The task is to find a biaxial strain in the (11-20) plane for Zr2HfCN2 (P3m1). At that biaxial strain in the (11-20) plane, the mean nearest-neighbour distance should be 2.2935 Å, within 0.0030 Å. Calculations with PBE in VASP answer this. The settings at which a calculation may be performed are restricted to -3, -2, -1 and 0 %.

The search begins at -3 %. There the value is 2.2301 Å. So far the result was too low. It is known that stretching a crystal usually moves its atoms apart. That pointed to -1 % as the next setting. The run gave 2.2719 Å.

A linear estimate puts the target near 0.0 %. The nearest setting available is 0 %. There the result is 2.2923 Å. This result is within the tolerance. In total the search used three runs.

The table shows each run in turn. The first row is the first run made.

| strain (%) | mean nearest-neighbour distance (Å) |
|---|---|
| -3 | 2.2301 |
| -1 | 2.2719 |
| 0 | 2.2923 |